We set out to find which of 9 crystals that contain beryllium has a band gap of 3.38 eV, within 0.09 eV, calculating the band gap with revPBE in SIESTA for one candidate at a time.

Previous calculations provide the volume per atom for all candidates, which are summarised in the table that follows.

\begin{tabular}{lrr}
\hline
candidate & structure & volume per atom (Å³) \\
\hline
BeTe & wurtzite & 23.00 \\
BeCd2HgSe4 & Pm & 27.17 \\
BeSe & zinc blende & 17.45 \\
BeCd2HgS4 & Pm & 23.46 \\
La2BeSnO6 & R-3 & 12.34 \\
BeTe & zinc blende & 22.80 \\
ZnBeCd2Se4 & Pm & 25.85 \\
ZnBeSe2 & P3m1 & 21.44 \\
BeSe & wurtzite & 17.71 \\
\hline
\end{tabular}

For crystals that contain beryllium, previous results indicate that the band gap tends to be smaller where the volume per atom is larger, and the choice of the next candidate followed this trend. We began with BeTe (zinc blende) and obtained a band gap of 2.48 eV. With the value below the target, we moved to BeSe (zinc blende), whose volume per atom of 17.45 Å³ is smaller, and found 3.16 eV. Since the value lay below the target, the next candidate was La2BeSnO6, which has a smaller volume per atom of 12.34 Å³, and its calculation returned 3.40 eV. With this result the sought crystal had been found, and no further candidates were examined.